Calculations with r2SCAN+D3(BJ) in the unnamed plane-wave code were used to find the biaxial strain in the (110) plane at which the volume per atom of AlAgTe2 (I-42d) is 29.641 Å³, within 0.050 Å³. The setting can only take the values -1.6, -0.8, 0, +0.8 and +1.6 %.

I began at 0 % and got 30.172 Å³.

The last value is too high, and stretching a crystal usually gives it more volume. The next setting is therefore -1.6 %, with a result of 29.672 Å³. That is close enough to 29.641 Å³ to be within the tolerance, so no further runs are needed.